Calculations with r2SCAN+D3(BJ) (VASP 6.6.1) were used to establish which pressure brings the band gap of AlGaBN3 (Cm) to 1.915 eV, with a tolerance of 0.009 eV. Only the settings 0, 4, 8 and 16 GPa were accessible in the calculations.

The search begins at 0 GPa, where the result is 1.962 eV.

At the outermost setting the value already exceeded the target, which leaves settings on one side only. Of these, 4 GPa is run next, with a result of 1.918 eV. Since this is within the tolerance, no further runs are needed, and the search is complete after two runs.